The task is to find the share of Se replaced by Te at which WMoSe3S (Pmn2_1) has a mean nearest-neighbour distance of 2.521 Å, to within 0.006 Å. The mean nearest-neighbour distance is calculated with PBE+D3(BJ) in GPAW 26.7.0. Runs are possible at 0, 33.3, 66.7, 83.3 and 100 % and at no other setting.

The search begins with a run at 0 %, which gives 2.487 Å. Next comes 66.7 %, which gives 2.546 Å. It is chosen because the first run, made at the extreme setting, gave a value that was too low, so only settings on the opposite side are left to try. The linear estimate from the last two runs is about 38 %. The closest setting we can use is 33.3 %, and there the result is 2.518 Å. This is within the tolerance of the target, so the search ends here.

For reference, all runs from this solution are collected here in the order they were carried out.

```
share replaced (%)  mean nearest-neighbour distance (Å)
0                                                 2.487
66.7                                              2.546
33.3                                              2.518
```